Here is how I searched 11 crystals that contain gallium for a band gap of 1.29 eV, within 0.10 eV. The runs used mBEEF in VASP, one candidate at a time.

Earlier calculations give the mean nearest-neighbour distance for each candidate:

```
candidate	structure	mean nearest-neighbour distance (Å)
Ga2TeSe2	I4_1md	2.4598
GaAgSnS4	I-4	2.3479
Ga2TeS2	I4_1md	2.3540
GaAgHg2Te4	I-42m	2.7118
GaAlAs2	P-4m2	2.4501
YGa5Co	P4/mmm	2.5909
GaAs	zinc blende	2.4414
Al2GaAsP2	Imm2	2.3880
Al2GaP3	I-4m2	2.3648
LiGaS2	I-42d	2.3140
ScGaIn2N4	R3m	2.2423
```

The choice follows a trend seen for crystals that contain gallium: where the mean nearest-neighbour distance is larger, the band gap is mostly smaller.

The first run was for LiGaS2. It gave a band gap of 3.87 eV.

The result was above the target. So I went to a larger mean nearest-neighbour distance and chose YGa5Co (2.5909 Å). That gave 0.00 eV.

The last two results, on a straight line, call for a mean nearest-neighbour distance near 2.4986 Å. Among the remaining crystals, Ga2TeSe2 is closest with 2.4598 Å. Its result was 2.27 eV.

I stopped the search after three runs. We were aiming at 1.29 eV, and the crystal did not turn up. From the results and the search rule, its mean nearest-neighbour distance should be between 2.4598 Å and 2.5909 Å. There is no untried candidate in that range. The nearest result was for Ga2TeSe2, at 2.27 eV.